The question considered here is at which biaxial strain in the (100) plane the volume per atom of Al3Cu3AgPt5 (P2/m) reaches 14.004 Å³, to within 0.020 Å³. It is answered by calculations with MACE-MPA-0 in MACE. The available settings are restricted to -3, -2, -1 and 0 %, and no intermediate values can be computed.

At 0 %, the starting point, the result is 14.278 Å³. The value obtained so far is too high. Since stretching a crystal usually gives it more volume, the next run is made at -1 %, which gives 14.137 Å³. On a linear estimate from the preceding two runs, the target should be met near -1.9 %. The next run is at -2 %, the nearest setting available, and gives 14.013 Å³. This result agrees with the target of 14.004 Å³ within the tolerance, and the search ends after three runs.

The following table gives all runs in the order in which they were made.

| strain (%) | volume per atom (Å³) |
|---|---|
| 0 | 14.278 |
| -1 | 14.137 |
| -2 | 14.013 |